Selecting a crystal by its minimum direct gap from among crystals that contain selenium

Among 12 crystals that contain selenium, one is sought with a minimum direct gap of 1.269 eV, within 0.040 eV. Since each minimum direct gap must be calculated with PBE+D3(BJ) in VASP 6.6.1, the candidates are taken one by one. The volume per atom of each candidate is known from earlier calculations and is listed in the following table.

```
candidate          volume per atom (Å³)
WMoTe2Se2 (Imm2)                 22.072
ZrHfSe2S2 (Pm)                   23.131
SiSn4Se10 (P-3m1)                24.631
Ga2In2TeSe3 (Pm)                 28.209
AlGa2InSe4 (P3m1)                25.646
Sn2Se3S (Pm)                     24.811
CuSbSe2 (Pnma)                   23.106
Ga2TeSe (P6_3mc)                 27.250
Mo2Se3S (C2/m)                   19.161
AlPSe4 (I222)                    26.695
SiSnSe2S2 (P2/m)                 22.087
Sn3SeS5 (Cm)                     23.077
```

For crystals that contain selenium, earlier results indicate that a larger volume per atom mostly goes with a smaller minimum direct gap, and the choice of candidates is guided by this. The first candidate is Ga2In2TeSe3, and its minimum direct gap comes out as 0.270 eV. Since the value lies below the target, Mo2Se3S follows, with its smaller volume per atom of 19.161 Å³. It yields 1.230 eV. The result falls within the tolerance, and the search among the crystals stops here after two runs.